# Finding the biaxial strain in the (0001) plane that gives HfWN2 (P-6m2) a chosen volume per atom

Goal of this search: a volume per atom of 11.21 Å³ for HfWN2 (P-6m2), with a tolerance of 0.03 Å³. The setting varied is biaxial strain in the (0001) plane. Calculations use PBE in VASP. For this search, the available settings are -2.4, -1.2, 0, +1.2 and +2.4 %. Values in between cannot be calculated.

The first run, at 0 %, gives 10.95 Å³. Here the result is too low. It is known that stretching a crystal usually gives it more volume. Following this, we try +1.2 %. It yields 11.09 Å³. Draw a straight line through the last two results. It hits the target at about +2.2 %. We run the nearest setting, +2.4 %, and get 11.22 Å³. That is close enough to 11.21 Å³. The search stops after three runs.